At what pressure does the lattice parameter a of GaCo (CsCl type) reach 2.8172 Å, within 0.0040 Å? Calculations with PBEsol in the unnamed code are used to answer this. Calculations are available only at 0, 5, 10, 15 and 20 GPa.

The first run, at 0 GPa, gives 2.8399 Å.

The value so far is too high. Since pressure usually shortens the lattice parameters, the next setting is 5 GPa, which gives 2.8176 Å. With this result inside the tolerance, the search is complete after two runs.